Among 15 films that contain sulfur, we look for one whose electron affinity lies within 0.080 eV of 3.510 eV. The calculations use VASP at the HSE06 level, one candidate at a time. Structural relaxation was carried out separately, using PBE, before the properties were calculated.

Values of band gap from earlier calculations are available for all candidates:

| candidate | crystal structure | film | band gap (eV) |
|---|---|---|---|
| CuSbS2(100) | Pnma | 9.2 Å | 1.03 |
| Mg5Te2S3(100) | I-4m2 | 6.4 Å | 2.75 |
| Ge2TeS(010) | Cm | 16.1 Å | 1.29 |
| Ba2S3(110) | I4_1md | 6.5 Å | 2.70 |
| MgPbSeS(11-20) | R3m | 4.0 Å | 3.30 |
| Li2Ga2Se3S(11-20) | – | 8 Å, S at the surface | 2.36 |
| Ge5Te3SeS(010) | Cm | 4.1 Å | 1.44 |
| BaZrS3(100) | Pnma | 10.8 Å | 1.83 |
| ZnHgSeS(11-20) | P3m1 | 4.1 Å | 2.99 |
| CdSbS2Cl(001) | Pnma | 19.2 Å | 1.64 |
| MgSnPb4S6(110) | P2/m | 10.8 Å | 1.18 |
| MgMnS2(010) | Cm | 7.3 Å | 2.50 |
| TiS2(001) | Fd-3m | 9.8 Å | 0.94 |
| Ge3TeSeS(010) | Cm | 6.0 Å | 1.31 |
| Zn4CdTe2S3(11-20) | R3m | 8.3 Å | 2.56 |

The choice of candidate is guided by earlier results for films that contain sulfur: in these, the band gap and electron affinity mostly move in opposite directions, so a larger band gap points to a smaller electron affinity.

First, Ge3TeSeS(010) is calculated, giving 4.093 eV.

As the value exceeds the target, a crystal with a larger band gap is chosen next. This is BaZrS3(100), at 1.83 eV, and the result is 4.512 eV.

This goes against expectation: BaZrS3(100) brings the value further from the target, so factors other than the band gap play a part. The search proceeds. As the value exceeds the target, a crystal with a larger band gap is chosen next. This is Mg5Te2S3(100), at 2.75 eV, and the result is 2.992 eV.

A linear estimate from the last two results suggests a band gap of roughly 2.44 eV. The nearest remaining candidate is MgMnS2(010), at 2.50 eV, which yields 3.691 eV.

Drawing a straight line through the two most recent results points to a band gap near 2.56 eV. We therefore try Zn4CdTe2S3(11-20) (2.56 eV) and obtain 3.500 eV.

With 3.500 eV, Zn4CdTe2S3(11-20) is within tolerance of the target. In total, five runs were needed.